Which of 14 crystals of three elements has a mean nearest-neighbour distance of 2.12 Å, within 0.03 Å? Candidates are calculated one at a time with PBE in VASP 6.6.1. The candidates and their known mean atomic masses are listed below.

\begin{tabular}{lrr}
\hline
candidate & structure & mean atomic mass (u) \\
\hline
V6AlIn & Pm-3 & 56 \\
MgSeO4 & Cmcm & 28 \\
Zn3Cd4S7 & Imm2 & 62 \\
Hf3NbN4 & C2/m & 86 \\
Al5CuMo2 & P4/mmm & 49 \\
Ca2PdO3 & Immm & 39 \\
Li2BrCl & R-3m & 32 \\
MgZn2O3 & P3m1 & 34 \\
ZrV2N3 & I4/mmm & 39 \\
Ta6AuSb & Pm-3 & 176 \\
Ta10Si3Ge3 & Fmm2 & 132 \\
MgSnN2 & I-42d & 43 \\
AlIn3O6 & R-3 & 47 \\
ZnSnN2 & P-4m2 & 53 \\
\hline
\end{tabular}

For crystals of three elements, earlier results link the mean atomic mass to the mean nearest-neighbour distance. Those with a higher mean atomic mass mostly have a larger mean nearest-neighbour distance. The search makes use of this trend.

1. Starting with Ta10Si3Ge3, the result is 2.64 Å.
2. Since the value is too high, V6AlIn is taken next for its lower mean atomic mass of 56 u. The result is 2.41 Å.
3. Too high a result calls for a lower mean atomic mass. The candidate MgSeO4, at 28 u, gives 1.73 Å.
4. The last two results, joined by a straight line, point to a mean atomic mass of about 44 u. MgSnN2 is nearest among those left (43 u) and gives 2.10 Å.

The crystal therefore meets the target. No further candidates were examined.